Here I determine, with PBE calculations in GPAW, the share of Co replaced by Mn at which ZnCo3F8 (P2/m) has a mean nearest-neighbour distance of 2.08 Å within 0.01 Å. Runs were possible only at 0, 33.3, 66.7 and 100 %, so the answer is limited to these settings.

The run at 100 % comes first and gives 2.11 Å. At the extreme setting used first, the computed value is too high. The remaining settings lie on a single side, and 33.3 % is taken next. It gives 2.05 Å. A linear estimate gives about 67 %. The nearest setting to that is 66.7 %, where the result is 2.08 Å. This is within the tolerance, so I stopped after three runs.